**Finding the share of Zn replaced by Cd at which ZnSe (P6_222) reaches a target band gap**

To find the share of Zn replaced by Cd that gives ZnSe (P6_222) a band gap of 0.641 eV (within 0.030 eV), I ran a series of r2SCAN calculations in the unnamed code. The set of settings is fixed at 0, 33.3, 66.7, 83.3 and 100 %, and runs outside that set are not possible.

I started at 83.3 %, which gives 0.555 eV. The value is below the target. With only one point the direction is unknown, so I tried 100 % next, which gives 0.494 eV. A straight line through the last two runs reaches the target at about 60 %. The nearest available setting is 66.7 %, which gives 0.625 eV. That is within tolerance of the target, so the search stops here.